Screening crystals of three elements for a chosen density

The target is a density of 17.401 g/cm³, within 0.400 g/cm³, among 12 crystals of three elements. Each candidate is calculated separately with PBEsol in VASP 6.6.1. For all candidates the mean atomic mass is known beforehand:

```json
[
  {"candidate": "CaHfAs2 (R-3m)", "mean atomic mass (u)": 92.1},
  {"candidate": "SrSnO3 (cubic perovskite)", "mean atomic mass (u)": 50.9},
  {"candidate": "Ni2PtSn (Heusler)", "mean atomic mass (u)": 107.8},
  {"candidate": "NbIrRu2 (P4/mmm)", "mean atomic mass (u)": 121.8},
  {"candidate": "InSbO2 (R-3m)", "mean atomic mass (u)": 67.1},
  {"candidate": "Fe2Sb2O7 (C2/m)", "mean atomic mass (u)": 42.5},
  {"candidate": "ReW2Mo (Ama2)", "mean atomic mass (u)": 162.5},
  {"candidate": "TaNbAs2 (P3m1)", "mean atomic mass (u)": 105.9},
  {"candidate": "AlAgSe2 (R-3m)", "mean atomic mass (u)": 73.2},
  {"candidate": "Cu2GeS3 (Cc)", "mean atomic mass (u)": 49.3},
  {"candidate": "Zr3TiN4 (P4/mmm)", "mean atomic mass (u)": 47.2},
  {"candidate": "Sb4Te3Se3 (C2/m)", "mean atomic mass (u)": 110.7}
]
```

In earlier results for crystals of three elements, mean atomic mass and density mostly rise together, a higher mean atomic mass coming with a higher density. The next candidate is chosen accordingly.

The first candidate is Cu2GeS3, with a density of 4.565 g/cm³. Too low. Moving to a higher mean atomic mass, the next candidate is ReW2Mo (162.5 u), which yields 17.401 g/cm³. Being close enough to 17.401 g/cm³, this crystal ends the search.